### Identification of a crystal with a given bulk modulus among crystals of three elements

The search concerned 15 crystals of three elements. A bulk modulus of 39.48 GPa, with a tolerance of 8.00 GPa, was to be found, and the candidates were calculated one at a time at the SevenNet-0 level with SevenNet 0.13.0. Values of volume per atom from earlier calculations are collected below for all candidates.

\begin{tabular}{lrr}
\hline
candidate & structure & volume per atom (Å³) \\
\hline
InFeCo2 & Heusler & 13.28 \\
PdRuSn8 & I-4c2 & 24.15 \\
CoNi2Pt & Pmm2 & 12.16 \\
Ga5InSb6 & R3 & 31.09 \\
PdSeS & P2\_13 & 18.75 \\
Ag2PdSn & Pm & 18.42 \\
HfZnO3 & R3c & 11.83 \\
ScInO3 & C2/m & 13.06 \\
TiTaCo6 & P4/mmm & 11.82 \\
BaHfO2 & R3m & 20.51 \\
AuSbTe2 & P3m1 & 36.51 \\
Os2As2O7 & Fd-3m & 11.82 \\
NbSiC2 & Cm & 11.63 \\
Ta2Si3Ge & Amm2 & 15.53 \\
Na4PtO4 & I4/m & 14.39 \\
\hline
\end{tabular}

For crystals of three elements, it was found earlier that the bulk modulus is mostly lower where the volume per atom is larger. This trend is used in selecting candidates.

PdRuSn8 was calculated first, yielding a bulk modulus of 56.63 GPa.

The value exceeds the target. Accordingly, Ga5InSb6, whose volume per atom is larger at 31.09 Å³, was calculated next and yielded 39.01 GPa.

This crystal is therefore the one that was sought, and the search is ended.